The goal is to find the biaxial strain in the (010) plane that brings the maximum atomic spin moment of NbVW2S8 (Pmm2) to 0.487 μB, with a tolerance of 0.010 μB. Each run is a PBE+D3(BJ) calculation in the unnamed plane-wave code. The settings you can choose from are -1.6, -0.8, 0, +0.8 and +1.6 %, and nothing in between can be run.

Our first run is at 0 %. The result is 0.661 μB.

The value lies above the target, and one run alone does not show the direction. So we also calculate at +0.8 % and get 0.737 μB.

From a straight line through the last two points, the target should lie near -1.83 %. The closest setting we can use is -1.6 %, and there the result is 0.491 μB.

This lies within the tolerance of the target, so no further runs are needed.

Here are all of these runs together, in the order we carried them out.

| strain (%) | max. spin moment of an atom (μB) |
|---|---|
| 0 | 0.661 |
| 0.8 | 0.737 |
| -1.6 | 0.491 |